Among 12 crystals that contain gallium, a crystal with a band gap of 0.375 eV within 0.090 eV is sought. The band gap is calculated for one candidate at a time, with LDA in VASP. The volume per atom of each candidate is known from earlier calculations and is listed below.

| candidate | structure | volume per atom (Å³) |
|---|---|---|
| YAlGaN3 | Cm | 12.5 |
| AlGa3Sb4 | Pmm2 | 28.0 |
| Sc3GaIn2N6 | C2/m | 11.2 |
| Ga3AlN4 | Pm | 10.9 |
| YScGaN3 | Imm2 | 11.5 |
| Ga2InAsN2 | P3m1 | 15.8 |
| Ga2CO | P3m1 | 12.0 |
| YGaN2 | P3m1 | 14.2 |
| Ti2Ga | P6_3/mmc | 15.0 |
| LiGa2Au | Heusler | 15.1 |
| Al2Ga2InAs5 | Imm2 | 23.3 |
| YSc2AlGaIn3N8 | Cm | 11.3 |

A trend is known from earlier results for crystals that contain gallium: a larger volume per atom mostly goes with a smaller band gap. It is applied here to guide the choice.

For Al2Ga2InAs5, the first candidate, a band gap of 0.704 eV is obtained. A larger volume per atom is sought because the last value is too high. The candidate AlGa3Sb4 (28.0 Å³) is taken and gives 0.370 eV. The crystal sought is thereby found, and no further candidates are examined.